# Searching among crystals of four elements for a given effective hole mass

The target is an effective hole mass of 2.64 mₑ, within 0.05 mₑ, among 10 crystals of four elements. Each candidate is calculated separately with mBJ in VASP. These calculations use structures previously relaxed with PBEsol.

Known values of band gap from earlier calculations:

```
candidate          band gap (eV)
Al3InAs2P2 (Pmm2)          1.855
Zn4CdSeS4 (R3m)            2.971
SrCaTi2O6 (Amm2)           3.064
Mg2SeSO8 (Amm2)            6.032
Si2GeSn3N8 (Imm2)          1.910
MgZn3SeS3 (R3m)            3.165
TiNi4SiO8 (F-43m)          3.369
Si2GeSnO8 (P-1)            4.177
Hf2NiPtSn2 (R3m)           0.629
Sr2HfSnS6 (P-3m1)          1.558
```

For crystals of four elements, earlier results link a larger band gap to a larger effective hole mass in most cases, which guides the choice of candidate. The first result, for TiNi4SiO8, is 1.82 mₑ. The value is too low, so Si2GeSnO8 is tried next for its larger band gap of 4.177 eV. It gives 1.63 mₑ. The step to Si2GeSnO8 went away from the target despite the rule of thumb. Since the band gap is not all that counts, the search goes on. To raise the result, the next candidate is Mg2SeSO8, whose band gap of 6.032 eV is larger. It gives 2.62 mₑ. This crystal is the one looked for, found after three runs.